**A target ionisation energy among films with (11-20) faces that contain phosphorus**

Among 8 films with (11-20) faces that contain phosphorus, we look for one with an ionisation energy of 5.359 eV within 0.020 eV, calculating the ionisation energy with LDA in Quantum ESPRESSO 7.5 for one candidate at a time. The calculations start from crystal structures relaxed with PBE. Earlier calculations give the band gap of each candidate, as the following table lists.

```
candidate         crystal structure    film  band gap (eV)
AlInAsP(11-20)                 P3m1  10.3 Å          1.060
In2PN(11-20)                   P3m1   3.9 Å          1.428
Al5SbAs3P(11-20)                R3m   8.2 Å          0.917
InBP2(11-20)                    R3m   7.4 Å          0.545
GaInAsP(11-20)                  R3m   8.3 Å          1.050
GaAlP2(11-20)                  P3m1   9.7 Å          1.544
Al4SbAsP2(11-20)                R3m  10.1 Å          0.436
In3As2P(11-20)                 P3m1   8.6 Å          0.798
```

For films with (11-20) faces that contain phosphorus, earlier results link a larger band gap to a mostly higher ionisation energy, and the search relies on this link.

For the first candidate, Al4SbAsP2(11-20), the calculation yields 5.197 eV.

To bring the result up, we take a crystal with a larger band gap, namely In3As2P(11-20) at 0.798 eV. Its result is 5.202 eV.

Since the result is too low, the next candidate has a larger band gap. We choose AlInAsP(11-20) (1.060 eV) and obtain 5.349 eV.

This crystal is the one the search looks for, so it ends here.